Crystals of space group Pmm2 screened by density

Which of 11 crystals of space group Pmm2 had a density of 8.71 g/cm³, to within 0.30 g/cm³, was determined by calculating one candidate at a time with PBE in VASP.

Each candidate was listed with its mean atomic mass, which was known beforehand.

| candidate | mean atomic mass (u) |
|---|---|
| Sn2Pb2TeSeS2 | 115.3 |
| AlGa3P4 | 45.0 |
| Zn3Ag3Sn2 | 94.6 |
| In4AsN3 | 72.0 |
| BaTiH2Se2 | 57.5 |
| Al4GaInAs4P2 | 54.5 |
| CaCdPCl | 54.7 |
| Fe2Co2Ni7Pt | 69.6 |
| Nb3VP4 | 56.7 |
| VWGe2 | 95.0 |
| Cu12Sn3Sb | 77.5 |

Earlier results for crystals of space group Pmm2 had shown that those with a higher mean atomic mass mostly had a higher density. This guided the choice of candidates. First, VWGe2 was calculated, giving 10.32 g/cm³. The result exceeded the target, and Cu12Sn3Sb, whose mean atomic mass was 77.5 u, was chosen for its lower mean atomic mass. It gave 8.71 g/cm³. This crystal met the tolerance, and the search stopped after two runs.